The aim is to find, among 12 crystals of three elements, one with a maximum zone-centre phonon frequency without LO shift of 658.90 cm⁻¹, to within 100.00 cm⁻¹. Candidates are calculated one after another with HSE06+D3(BJ), using the unnamed code.

From previous calculations, the volumes per atom of the candidates are:

```
candidate,structure,volume per atom (Å³)
C4S3F4,P-1,16.48
Ga4Te3Se,Pm,27.49
H3C4O,P2_1/c,10.29
SiGeO4,I4_1/a,10.94
ZrTiS6,Pm,18.59
H10C15O2,P-1,9.39
H9C14I,Pnma,11.07
CdHg3O4,Pm,15.20
TeH3C4,P2_1/c,13.01
GaInS3,Cmc2_1,21.47
CdH6C2,P2_1/c,10.42
H3SeC4,P2_1/c,11.95
```

In previous results for crystals of three elements, the maximum zone-centre phonon frequency without LO shift is mostly lower when the volume per atom is larger. That trend guides which candidate to try.

For CdH6C2, the first candidate, the result is 3148.27 cm⁻¹.

Since the value lies above the target, we take ZrTiS6, whose volume per atom is larger at 18.59 Å³. Its result is 591.76 cm⁻¹.

That matches the target 658.90 cm⁻¹ within the tolerance, and the search ends after two runs.